We look for the pressure that brings the band gap of ZnGeO2 (C2/m) to 2.462 eV. A deviation of 0.006 eV is allowed. The method is HSE06@PBE, in GPAW. Relaxation of the structures was done earlier, with rev-vdW-DF2. The choice of setting is limited to 0, 1.5, 3, 4.5 and 6 GPa.

We begin at 6 GPa and get 2.568 eV.

The first run sat at an end of the range. Its value was too high. So only the settings on one side are left. We try 4.5 GPa next and get 2.539 eV.

A straight line through the last two runs reaches the target at about 0.5 GPa. The nearest available setting is 0 GPa. It gives 2.450 eV.

The results at 0 GPa and 4.5 GPa bracket the target. The next run is at 3 GPa, which lies in between. It gives 2.509 eV.

The target lies between the results at 0 GPa and 3 GPa. So the next run is at 1.5 GPa, between them. It gives 2.481 eV.

Settings 0 GPa and 1.5 GPa are neighbours. The target 2.462 eV lies between their results. Neither result is close enough. 0 GPa comes closest, with 2.450 eV. On a straight line between the two, the target is reached at about 0.6 GPa.